For ZrTi6TaSi8 (Pmm2), the pressure is varied until the volume per atom comes to 15.0 Å³, within 0.1 Å³. The calculations use r2SCAN in VASP 6.6.1. Only the settings 0, 4, 8 and 12 GPa are available for runs.

The search begins at 8 GPa, which gives 14.3 Å³. Because pressure lowers the volume per atom, a value that is too low calls for a move toward 0 GPa. That run gives 15.1 Å³. With 15.1 Å³ at 0 GPa, the target is met after two runs. An interpolation between the runs gives about 1.00 GPa for exactly 15.0 Å³.